**Screening crystals of space group P2/m that contain selenium by minimum direct gap**

This part looks for a crystal among 11 crystals of space group P2/m that contain selenium whose minimum direct gap is 0.85 eV, with a tolerance of 0.04 eV. Candidates are calculated one after the other with r2SCAN+D3(BJ), using VASP 6.6.1. The formation energy of each candidate is already known from earlier calculations and is listed in the table below.

```
candidate,formation energy (eV/atom)
HfSeS,-1.7268
ZrHfSe4,-1.5716
PtSnSe4,-0.4574
GeSnSe4,-0.2877
Sb4Se3S3,-0.2801
GeSeS,-0.2512
Mo2Se3S,-0.8254
PtSnSe2S2,-0.5149
Zr2HfTiSe8,-1.4952
SnSeS,-0.5039
SbAsTeSe2,-0.0927
```

Earlier results for crystals of space group P2/m that contain selenium show that those with a higher formation energy mostly have a lower value of the minimum direct gap. This was used to guide the choice of candidates.

The first candidate is GeSeS, and its minimum direct gap comes out as 0.43 eV. The result lies below the target, so Mo2Se3S is tried next, as its formation energy is lower (-0.8254 eV/atom). It gives 1.38 eV. A straight line through the two latest results points to a formation energy near -0.5051 eV/atom. The remaining candidate closest to this is SnSeS (-0.5039 eV/atom). The calculation yields 1.32 eV. The value is too high. The next choice is therefore Sb4Se3S3, which has a higher formation energy of -0.2801 eV/atom, and its result is 0.32 eV. The last two results give a straight line. The target lies at a formation energy of about -0.3987 eV/atom. Of the candidates left, PtSnSe4 is closest (-0.4574 eV/atom). It gives 0.88 eV. The result is within the tolerance, which means this crystal is the answer, found after five runs.